Calculations with PBEsol in VASP are used to find the pressure at which LiBC (P6_3/mmc) has a mean nearest-neighbour distance of 1.7973 Å, to within 0.0020 Å. At settings other than 0, 3, 6 and 12 GPa, no runs could be done.

The first run, at 0 GPa, gives 1.8381 Å.

Up to this point the value was too high. It is known that pressure usually brings the atoms closer together, so the search moved to 6 GPa and obtained 1.8154 Å.

The last two runs give a linear estimate of about 10.8 GPa. The nearest setting to this is 12 GPa, where the result is 1.7960 Å.

The difference from the target is within the tolerance, and the search was complete after three runs.